Picking one of the crystals that contain phosphorus by its estimated Vickers hardness

Which of 12 crystals that contain phosphorus has an estimated Vickers hardness of 6.2 GPa, within 0.5 GPa? The estimated Vickers hardness is computed one candidate at a time with PET-OMat-S in UPET 0.3.1. Each candidate's formation energy, from earlier calculations:

| candidate | formation energy (eV/atom) |
|---|---|
| Al4In2As3P3 (P3m1) | -0.4022 |
| B6PN5 (R3) | -0.7770 |
| In4SbAsP2 (Amm2) | -0.1675 |
| Al5GaAsP5 (Pmm2) | -0.5664 |
| AlGa3InP5 (R3m) | -0.4042 |
| Al3InP2N2 (Pm) | -0.5862 |
| B3SbAsP (P3m1) | 0.0992 |
| In4SbP3 (Cm) | -0.1687 |
| Al2In3BSb3P3 (P31m) | -0.1163 |
| AlGa2Sb2P (I-4m2) | -0.1779 |
| Al2Ga3As4P (Cm) | -0.4076 |
| AlGa3In4As4P4 (P1) | -0.3044 |

Among crystals that contain phosphorus, those with a higher formation energy have mostly had a lower estimated Vickers hardness in earlier results. That guides which candidate to try.

Starting with In4SbAsP2: 3.9 GPa.

As the value fell short of the target, AlGa2Sb2P, whose formation energy is lower at -0.1779 eV/atom, was calculated next and gave 4.9 GPa.

Too low. A lower formation energy should help, so the next candidate is AlGa3In4As4P4, with a formation energy of -0.3044 eV/atom. It gives 5.2 GPa.

A straight line through the last two results puts the target at a formation energy of about -0.7261 eV/atom. Closest among those left is B6PN5 (-0.7770 eV/atom), which gives 44.5 GPa.

By a linear estimate the target needs a formation energy of about -0.3164 eV/atom. I ran Al4In2As3P3 (-0.4022 eV/atom), the nearest remaining, and got 5.2 GPa.

Linear estimate: the target sits at a formation energy near -0.4117 eV/atom. Of the remaining candidates, Al2Ga3As4P (-0.4076 eV/atom) is closest, giving 6.1 GPa.

That is the one, so no further candidates need to be checked.